The task is to pick out, among 11 crystals of space group C2/m, one with a Grüneisen parameter of 1.302, within 0.010. Each candidate is calculated in turn with PET-OMAD-S in UPET 0.3.1.

Earlier calculations already provide the Debye temperature of each candidate, listed in the table below.

| candidate | elastic Debye temperature (K) |
|---|---|
| NaLi2Y3S6 | 354.9 |
| CaMg2C3N6 | 502.5 |
| Na3LuY2S6 | 309.9 |
| Na3Sc2InS6 | 380.7 |
| AlIn2Cu3O6 | 429.3 |
| Na2LiY3S6 | 345.9 |
| YTlTeS | 200.8 |
| GaIn2Cu3O6 | 383.4 |
| AlGa2Cu3O6 | 488.7 |
| Ga2InCu3O6 | 424.8 |
| TaAs2 | 361.7 |

Earlier results for crystals of space group C2/m offer a useful guide: among them, a higher Debye temperature mostly goes with a smaller Grüneisen parameter. That pattern shapes the choice of which candidate to try.

To start with, YTlTeS is calculated and gives 1.339. That is too high, so the next candidate should have a higher Debye temperature: Na3LuY2S6, with 309.9 K. It gives 1.301. That falls inside the tolerance, so this is the crystal the search set out to find.